The thickness of a film with (100) faces at which the electron affinity of GaAlN2 (P-4m2) equals 4.274 eV within 0.020 eV is sought. Calculations are carried out with LDA in CP2K. The geometries are those obtained from an earlier relaxation with PBEsol. Calculations can be performed only at 4.7, 7.9, 11 and 14.1 Å.

A first calculation at 14.1 Å yields 3.867 eV. With the first run made at a limit of the range and its value too low, settings on only one side are left for consideration. 11 Å is selected next. The result is 3.921 eV.

The direction of the last step was correct, but its size was too small. A further step to 4.7 Å gives 4.268 eV. The target is thereby met within the tolerance, so no further runs are made.